## Worked example: choosing from films that contain tin by surface energy

Here we search 13 films that contain tin for a surface energy of 0.48 J/m², allowing 0.04 J/m² either way. Every calculation is a PET-OMat-S run in UPET 0.3.1, made for one candidate before moving on. Earlier calculations have provided the mean nearest-neighbour distance for every candidate. These are collected in the following table.

| candidate | crystal structure | film | mean nearest-neighbour distance (Å) |
|---|---|---|---|
| Ga2Ni3Sn2(001) | C2/m | 9.8 Å | 2.453 |
| CdSnAs2(110) | I-42d | 6.5 Å | 2.636 |
| CuAgSn(100) | I4/mmm | 8.2 Å | 2.659 |
| HgSnN2(11-20) | P3m1 | 5.3 Å | 2.065 |
| Si2GeSnC2(11-20) | P3m1 | 7.1 Å | 1.984 |
| Si3Sn2Pb3(11-20) | P3m1 | 4.4 Å | 2.635 |
| HfSnO4(010) | Cmmm | 3.5 Å | 2.053 |
| CoCuSn4(101) | P4/mmm | 10.8 Å | 2.681 |
| TiCuSn(10-10) | P6_3mc | 11.5 Å | 2.654 |
| Mg2SnO4(010) | Pbam | 14.7 Å | 2.013 |
| Na6ZnSn2(010) | C2/m | 11.0 Å | 2.951 |
| Sn2Pb3S5(010) | C2/m | 5.8 Å | 2.643 |
| Cu3AuSn4(010) | C2/m | 4.3 Å | 2.576 |

We are guided by earlier results for films that contain tin: within this group, a larger mean nearest-neighbour distance mostly goes with a lower surface energy.

The search opens with Si2GeSnC2(11-20), which gives 0.85 J/m². Since the value is too high, we choose HfSnO4(010), with a larger mean nearest-neighbour distance of 2.053 Å, and obtain 1.88 J/m². The result for HfSnO4(010) moved away from the target, against the rule of thumb, so the mean nearest-neighbour distance is not all that counts. The search goes on. To bring the value down, we move to Na6ZnSn2(010), whose mean nearest-neighbour distance of 2.951 Å is larger. Its result is 0.32 J/m². Since the value is too low, we choose CoCuSn4(101), with a smaller mean nearest-neighbour distance of 2.681 Å, and obtain 0.47 J/m². This crystal is therefore the one we wanted, found after four runs.